Search for a target maximum zone-centre phonon frequency without LO shift among crystals of space group R-3

I go through 8 crystals of space group R-3 one by one, calculating the maximum zone-centre phonon frequency without LO shift with PBEsol in the unnamed plane-wave code, until one is within 7 cm⁻¹ of 317 cm⁻¹. Earlier calculations give the following volume per atom for the candidates:

```
candidate  volume per atom (Å³)
BaTiO3                   14.041
La2SnPbO6                15.875
MnFeF6                   13.692
CaTiO3                   11.932
AlGaSe3                  20.796
HfCdO3                   13.005
SrTiO3                   12.998
MgTiO3                   10.203
```

Earlier results for crystals of space group R-3 show that those with a larger volume per atom mostly have a lower maximum zone-centre phonon frequency without LO shift. I use this to choose the next candidate. I start with MnFeF6: 525 cm⁻¹. Too high, so next a crystal with a larger volume per atom: AlGaSe3, at 20.796 Å³. It gives 312 cm⁻¹. This is the crystal I was looking for, and the search ends after two runs.